Which strain along [010] under uniaxial stress gives ReWMo2S8 (Cm) a volume per atom of 17.721 Å³, within 0.020 Å³? Calculations with r2SCAN+D3(BJ), carried out in VASP, settle this. Calculations are available only at -4.5, -3, -1.5 and 0 %.

At −3 %, the first calculation gives 17.576 Å³. So far the value is too low. The relevant fact is that stretching a crystal usually gives it more volume. Accordingly, −1.5 % is tried next. Its result is 17.730 Å³. This result is within the tolerance. No further run is needed. Between the runs, the value would equal 17.721 Å³ at roughly −1.59 %.